# Biaxial strain in the (100) plane needed to reach a target density in Zn3CdSe2S2 (Cmm2)

The task is to find the biaxial strain in the (100) plane at which Zn3CdSe2S2 (Cmm2) has a density of 4.831 g/cm³, to within 0.007 g/cm³. The calculations use Stillinger-Weber in LAMMPS. For this question, results exist at 0, +0.8, +1.6 and +2.4 % only.

We begin at +2.4 %, where the calculation gives 4.743 g/cm³. The value so far is too low. Since stretching a crystal usually lowers its density, the next setting to try is +1.6 %, which gives 4.787 g/cm³. Drawing a straight line through the last two points gives about +0.80 % for the target. The nearest setting we can use is +0.8 %. It gives 4.833 g/cm³. This meets the target within the tolerance, and the search stops after three runs.